# Searching films that contain indium for a target work function

Which of 10 films that contain indium has a work function of 4.624 eV, within 0.020 eV? This is found by calculations with PBE in GPAW 26.7.0, one candidate at a time.

Earlier calculations give the following values of mean nearest-neighbour distance for the candidates.

| candidate | crystal structure | film | mean nearest-neighbour distance (Å) |
|---|---|---|---|
| ZrInCuBi(100) | P4/nmm | 4.2 Å | 2.753 |
| In2SbP(11-20) | R-3m | 8.0 Å | 2.749 |
| Al6GaIn(100) | – | 13 Å, In at the surface | 2.838 |
| YInAg(110) | I4mm | 9.9 Å | 2.998 |
| In2Bi(11-20) | P6_3/mmc | 5.5 Å | 3.227 |
| InSe(110) | rock salt | 10.5 Å | 2.855 |
| InP(001) | rock salt | 13.8 Å | 2.727 |
| GaInBi2(11-20) | R-3m | 4.3 Å | 2.857 |
| InAg2(0001) | – | 14 Å, In at the surface | 2.935 |
| InMo6(111) | – | 13 Å, In at the surface | 2.669 |

Earlier results are available for films that contain indium. They show that those with a larger mean nearest-neighbour distance mostly have a smaller work function, and the candidates are chosen accordingly.

The first choice is Al6GaIn(100), with a result of 3.932 eV.

This is too low. So a crystal with a smaller mean nearest-neighbour distance is taken next: InP(001), with 2.727 Å. It gives 4.623 eV.

This is the crystal that was looked for, and the search ends.